Screening crystals of space group P6_3mc for a target minimum direct gap

Runs with r2SCAN+D3(BJ) in GPAW are made on 11 crystals of space group P6_3mc, one candidate at a time, to find one with a minimum direct gap of 1.13 eV to within 0.03 eV.

For each candidate, the formation energy from previous calculations is listed below.

| candidate | formation energy (eV/atom) |
|---|---|
| MoSeS | −0.91 |
| Al2TeSe | −0.59 |
| MoTeSe | −0.52 |
| BiTeCl | −0.70 |
| GaInSeS | −0.72 |
| In2SbI | −0.24 |
| WAsBr | −0.11 |
| GaInTeSe | −0.48 |
| SnS2 | −0.61 |
| GaInS2 | −0.77 |
| GaSe | −0.69 |

Previous results suggest that, for crystals of space group P6_3mc, the minimum direct gap is mostly smaller where the formation energy is higher. Candidates are picked with this in mind.

A first run on MoSeS returns a minimum direct gap of 1.62 eV.

As the result is above the target, the next candidate should have a higher formation energy. SnS2, at −0.61 eV/atom, comes out at 1.89 eV.

The result for SnS2 moved away from the target, against the rule of thumb, so formation energy is not all that counts. The search goes on. Since that is too high, In2SbI is run next for its higher formation energy (−0.24 eV/atom). It gives 1.13 eV.

That matches the target of 1.13 eV. Search closed after three runs.